Which share of Co replaced by Rh gives AlCo (CsCl type) a mean nearest-neighbour distance of 2.55 Å, to within 0.01 Å? This is determined by calculations with PBEsol in VASP 6.6.1. The available settings are 0, 33.3, 66.7 and 100 %, and runs at any other setting are not possible.

The first run, at 66.7 %, gives 2.51 Å. This is under the target. A second point is needed to see which way to move, so the next run is at 0 %: 2.44 Å. The direction was wrong. Going to the other side, at 100 %, gives 2.57 Å. The target, 2.55 Å, lies between the results for 66.7 % and 100 %, which are adjacent settings. Both miss the tolerance. Closest: 100 % (2.57 Å). A straight line between the two points gives about 89 %.